# Determination of the pressure at which Li3SnC2 (Imm2) attains a given volume per atom

For Li3SnC2 (Imm2), the volume per atom depends on the pressure. The aim is to find the setting that gives 15.1 Å³ within a tolerance of 0.2 Å³, and PBE calculations in GPAW are used for this. The settings at which a calculation may be performed are restricted to 0, 2, 4 and 8 GPa.

First, the calculation is carried out at 0 GPa. The result is 17.4 Å³.

The next setting is fixed by the observation that pressure lowers the volume per atom. As the present value is too high, the run is made at 4 GPa. It gives 15.2 Å³. The value of 15.2 Å³ at 4 GPa is close enough to 15.1 Å³, so no further runs are required.